At which thickness of a film with (11-20) faces does the electron affinity of GaBN2 (P3m1) reach 3.17 eV, within 0.03 eV? Calculations with PBEsol in Quantum ESPRESSO 7.5 answer this. We are restricted to the settings 4.3, 5.7, 7.2 and 8.6 Å, since these are the only ones for which calculations can be run.

Starting at 5.7 Å, we find 3.27 eV. This is too high, and a single run does not tell us in which direction to move, so a second run is made at 8.6 Å. It gives 3.06 eV. The target thus lies between the results at 5.7 Å and 8.6 Å, so the next run is made at 7.2 Å, between the two. It gives 3.17 eV. That is within the tolerance, and the search stops here.

The table below lists every run described above, in the order in which it was made.

```
thickness (Å)  electron affinity (eV)
5.7                              3.27
8.6                              3.06
7.2                              3.17
```